**On the dependence of the Fermi velocity of VPt (Pmma) on strain along [100] under uniaxial stress**

At which strain along [100] under uniaxial stress does the Fermi velocity of VPt (Pmma) reach 3.235 ×10⁵ m/s, within 0.006 ×10⁵ m/s? Calculations with r2SCAN in GPAW are used to answer this. Calculations are available at 0, +1.2, +2.4 and +3.6 % and at no other settings.

We begin at 0 %, where the calculation yields 3.254 ×10⁵ m/s. Too high a value from the first run, made at the end of the available range, leaves only one direction open. The next run therefore uses +1.2 % and gives 3.231 ×10⁵ m/s. With this result inside the tolerance, the search stops here, having taken two runs.